Here we search for one setting. What biaxial strain in the (0001) plane brings the in-plane stress of Ta4VN5 (P-6m2) to -13.853 GPa? We accept any result within 1.000 GPa. The runs use GPAW 26.7.0 with r2SCAN. Our choice is limited to -1.6, -0.8, +0.8 and +1.6 %. Any other setting is outside what we can compute.

We start at +0.8 %. The result is 6.282 GPa. So far the value is too high. Since more stretching needs more tensile stress, the search moves to -1.6 %. That run gives -13.834 GPa. This is within the tolerance, and the search ends. In total we made two runs.